# Adjusting pressure to reach a set lattice parameter c for ZnGeAsN (P3m1)

For ZnGeAsN (P3m1), the pressure giving a lattice parameter c of 6.26 Å within 0.01 Å is sought by calculation (PBEsol, SIESTA 5.4.2). Available settings for the runs: 0, 2.5, 5 and 7.5 GPa. No other values can be run.

Initial setting 0 GPa. Result: 6.30 Å. The value is too high. Pressure usually shortens the lattice parameters, so the search moves to 5 GPa, which gives 6.22 Å.

A straight line through the last two runs reaches the target at about 2.5 GPa. Nearest available setting 2.5 GPa: 6.25 Å. The target was 6.26 Å, and this result is within tolerance. Done.